Objective: identify which of 10 sheets that contain sulfur has an interlayer binding energy of 0.3339 J/m², within 0.0060 J/m². The interlayer binding energy is calculated for one candidate at a time with PET-MAD-S 1.6+D3(BJ) in UPET. The candidates and their layer spacing, as obtained in earlier calculations:

| candidate | form | layer spacing (Å) |
|---|---|---|
| HfS2 | turned 180°, S over Hf | 5.926 |
| GaInS2 | turned 180°, S over Ga | 7.972 |
| MoS2 | turned 180°, S over S | 6.661 |
| GaSbSe2S | turned 180°, Se over S | 9.935 |
| ZrSeS | parallel, Se over Se | 5.947 |
| Bi2S3 | parallel, S over S | 10.194 |
| ZrS2 | parallel, S over a deeper S | 5.778 |
| WS2 | turned 180°, S over W | 6.167 |
| GaInSeS | turned 180°, S over Ga | 8.091 |
| Bi2Te2S | parallel, Te over Te | 11.086 |

In earlier results for sheets that contain sulfur, crystals with a larger layer spacing mostly had a lower interlayer binding energy, and this is used to direct the search. The first candidate is HfS2. Its interlayer binding energy is 0.3117 J/m². Since the value falls short of the target, the search moves to a smaller layer spacing. ZrS2, at 5.778 Å, gives 0.3369 J/m². This crystal meets the criterion, which concludes the search.